# Density of SnTe (rock salt) as a function of share of Sn replaced by Zn

We look for the share of Sn replaced by Zn that brings the density of SnTe (rock salt) to 6.674 g/cm³. A deviation of 0.030 g/cm³ is allowed. The method is PET-MAD-S 1.6, in UPET. The choice of setting is limited to 0, 25, 50, 75 and 100 %.

The first run is at 50 %. It gives 6.535 g/cm³. This is too low. One run does not show which way to go. So a second run is made at 25 %. It gives 6.391 g/cm³. A linear estimate from the last two runs gives about 74 %. The closest setting we can use is 75 %. The result is 6.671 g/cm³. The value lies within the tolerance, so we stop.